At which strain along [0001] under uniaxial stress does Al4CoNiRu2 (R-3m) have a volume per atom of 12.925 Å³, within 0.010 Å³? To be answered by PET-OMat-S calculations in UPET 0.3.1. Runs are available only at 0, +1.2, +2.4 and +3.6 %.

At 0 %: 12.686 Å³. The result is too low, and stretching a crystal usually gives it more volume. That points to +1.2 %, which was run next and gives 12.767 Å³. A line through the last two results gives about +3.5 %. Nearest setting is +3.6 %, result 12.923 Å³. This is within the tolerance around the target of 12.925 Å³, so the search ends here after three runs.

The runs so far are listed below in chronological order.

| strain (%) | volume per atom (Å³) |
|---|---|
| 0 | 12.686 |
| 1.2 | 12.767 |
| 3.6 | 12.923 |